The question is which of these 12 films that contain iron has a net spin moment per atom of 1.592 μB, within 0.040 μB. The net spin moment per atom is calculated with PBE in GPAW, one candidate at a time. The crystal structures were relaxed with PBEsol beforehand, and these calculations use those geometries. The table lists the density of states near the Fermi level for each candidate, as obtained in earlier calculations.

```
candidate       crystal structure                     film  DOS within 0.2 eV of the Fermi level (states/eV per atom)
Al2Fe3Co5(110)                  –  10 Å, Al at the surface                                                      0.615
FeCo4(001)                   C2/m                    5.3 Å                                                      1.151
Fe3Ni2(001)                     –  13 Å, Ni at the surface                                                      0.921
Fe3Ge(0001)              P6_3/mmc                    8.3 Å                                                      0.734
GaFe3(0001)              P6_3/mmc                    6.2 Å                                                      0.979
Fe3Co5Pt2(110)                  –  10 Å, Pt at the surface                                                      0.908
Fe3Co(010)                   Cmmm                    7.9 Å                                                      0.965
FeCoB(110)                   Fmmm                    5.3 Å                                                      0.905
FePd(11-20)                  R-3m                    8.0 Å                                                      0.829
FeCo3(110)                   Pmmm                    6.0 Å                                                      0.946
Fe3Pt(111)                      –   8 Å, Pt at the surface                                                      1.204
FeGe(001)                   P2_13                    9.2 Å                                                      0.955
```

Among films that contain iron, a higher density of states near the Fermi level has mostly gone with a larger net spin moment per atom in earlier results, so the next candidate is chosen accordingly.

First up is Fe3Co(010). Its net spin moment per atom comes out at 2.354 μB. The last result lies above the target. Going to a lower density of states near the Fermi level, the choice is Fe3Ge(0001) with 0.734 states/eV per atom, giving 1.597 μB. That matches the target within the tolerance, so the search stops with this crystal.